The mean nearest-neighbour distance of 12 crystals of space group P6_3/mcm is not yet known. One with 2.60 Å, within 0.05 Å, is wanted. They are calculated one at a time with PBEsol in VASP 6.6.1.

The mean atomic mass of each candidate is listed below. These values are already known.

| candidate | mean atomic mass (u) |
|---|---|
| Sr5Bi3 | 133 |
| Nb5Si3 | 69 |
| Ta5As6 | 123 |
| Ba5Bi3 | 164 |
| Sc5Ge3 | 55 |
| Mn5Si3 | 45 |
| Rb2CO3 | 38 |
| Ca5Bi3 | 103 |
| Zr5Bi4 | 144 |
| Ti3V2Si3 | 41 |
| Ta5N6 | 90 |
| Zr5AuSn3 | 112 |

Among crystals of space group P6_3/mcm, those with a higher mean atomic mass mostly have a larger mean nearest-neighbour distance. Earlier results show this. The search uses it.

1. The first candidate is Ti3V2Si3. Its mean nearest-neighbour distance comes out at 2.51 Å.
2. The result lies below the target. Next is Mn5Si3, with a higher mean atomic mass of 45 u. It gives 2.28 Å.
3. The rule of thumb fails for Mn5Si3, since the result moved away from the target. More than the mean atomic mass plays a role. The search goes on. Since the value was too low, Nb5Si3 was calculated next, its mean atomic mass of 69 u being higher. The result was 2.59 Å.

This is the crystal that was sought. The search ends.